We want to find the biaxial strain in the (001) plane at which the mean nearest-neighbour distance of Sr3HfTi2O9 (P4/mmm) comes to 2.1415 Å, to within 0.0010 Å, using SevenNet-l3i5 calculations in SevenNet. The calculations can be done at -1, 0, +1 and +2 % and at no other settings.

The search begins at 0 %, with a result of 2.1447 Å. Our current value was too high. Physics helps here: stretching a crystal usually moves its atoms apart. That fixes the side of the next setting, -1 %, and the run there gave 2.1382 Å. We stopped here with no setting inside the tolerance. The results for -1 % and 0 %, two neighbouring settings, lie on either side of 2.1415 Å. The closest is 0 % with 2.1447 Å, and a straight line between the two points reaches the target near -0.5 %.